## Finding a crystal with a given work function among films with (0001) faces

The target is a work function of 5.1 eV with a tolerance of 0.1 eV, among 15 films with (0001) faces. Calculations use PBEsol in VASP, one candidate at a time. Earlier calculations give the mean nearest-neighbour distance of each candidate:

```
candidate       crystal structure                     film  mean nearest-neighbour distance (Å)
CoNiRu(0001)                    –  12 Å, Ru at the surface                               2.4471
LiAg(0001)                      –  10 Å, Ag at the surface                               2.6767
Li3Ag(0001)              P6_3/mmc                    9.3 Å                               2.7308
Li2AgP(0001)             P6_3/mmc                   15.2 Å                               2.4983
TiNi3(0001)              P6_3/mmc                   14.4 Å                               2.4540
GaP(0001)                    R-3m                   19.1 Å                               2.3029
Ru(0001)                      hcp                    6.4 Å                               2.5717
MoSi2(0001)                P6_222                    8.8 Å                               2.4904
Ge2Pb3(0001)                    –  15 Å, Ge at the surface                               3.1194
Mn3Sn(0001)              P6_3/mmc                    4.2 Å                               2.5290
Al3Cu2(0001)                P-3m1                    5.0 Å                               2.4949
Zn(0001)                      hcp                   21.6 Å                               2.6120
Mg3Au(0001)              P6_3/mmc                    4.2 Å                               2.7492
TlMo3Se3(0001)             P6_3/m                    8.9 Å                               2.6551
Na3Bi(0001)              P6_3/mmc                   19.3 Å                               3.1565
```

Earlier results for films with (0001) faces show that those with a larger mean nearest-neighbour distance mostly have a smaller work function. This guides the choice.

We begin with Zn(0001). Its work function comes out as 4.2 eV.

To raise the value, the next choice has a smaller mean nearest-neighbour distance: CoNiRu(0001), with 2.4471 Å, giving 5.3 eV.

A straight line through the last two results puts the target at a mean nearest-neighbour distance of about 2.4771 Å. Of the remaining candidates, MoSi2(0001) comes nearest (2.4904 Å) and gives 4.3 eV.

The value is too low. Moving to a smaller mean nearest-neighbour distance, we take TiNi3(0001), whose mean nearest-neighbour distance is 2.4540 Å, and obtain 5.1 eV.

That matches the target of 5.1 eV, and the search among the crystals stops here.